Using PBEsol in the unnamed plane-wave code, we searched for the strain along [010] under uniaxial stress that brings the density of FeNiB2 (Amm2) to 7.315 g/cm³, with a tolerance of 0.006 g/cm³. Only the settings -2, -1, 0, +1 and +2 % were available for runs, and no values between them have been computed.

The first run, at −1 %, gave 7.327 g/cm³.

Since stretching a crystal usually lowers its density, and the value found so far was too high, the search shifted to 0 %, where the result was 7.298 g/cm³. The settings −1 % and 0 % are neighbours, and the target of 7.315 g/cm³ lies between their results, yet both miss it by more than the tolerance allows. The closest result came from −1 %, at 7.327 g/cm³, and a linear interpolation suggests the target would be reached at about −0.6 %.